## Which of the crystals that contain germanium has the wanted volume per atom

We look among 11 crystals that contain germanium for one whose volume per atom is 26.4 Å³, to within 0.3 Å³. Each candidate is calculated separately with SCAN in GPAW 26.7.0. The mean atomic mass is known for all candidates. Here it is:

```
candidate,structure,mean atomic mass (u)
Si3Ge,P3m1,39.2
GeTe,R3m,100.1
SiGe,Imm2,50.4
LiTlGe,half-Heusler,94.6
TiNiGe,half-Heusler,59.7
GeO2,P4_2/mnm,34.9
Si3Ge,P-4m2,39.2
SiGe,zinc blende,50.4
GeO2,P4_12_12,34.9
Si3Ge,Fmm2,39.2
NiPd2PtGe4,Pm,94.6
```

For crystals that contain germanium, earlier results point one way: a higher mean atomic mass mostly comes with a larger volume per atom. The choice of candidate follows this.

The first run, for GeO2 (P4_2/mnm), gives 9.3 Å³. The value falls short. A higher mean atomic mass should help, so GeTe, at 100.1 u. It gives 26.3 Å³. This is the crystal that was sought, with a value matching 26.4 Å³.